## Setting the band gap of ZnAg2SnS4 (I-4) by variation of pressure

Task: find the pressure at which ZnAg2SnS4 (I-4) has a band gap of 6.83 eV (tolerance 0.01 eV). Calculations are run with LC-ωPBE in the unnamed plane-wave code. The available settings are limited to 0, 2, 4 and 8 GPa.

The search begins at 0 GPa, which gives 6.76 eV. The first run was made at an end of the available range and gave a value that was too low, so only settings on one side remain. 2 GPa was run next and gave 6.80 eV.

The last two runs, joined by a straight line, put the target near 3.5 GPa. At 4 GPa, the nearest available setting, 6.82 eV is obtained. The value is within the tolerance, and the search was stopped here, after three runs.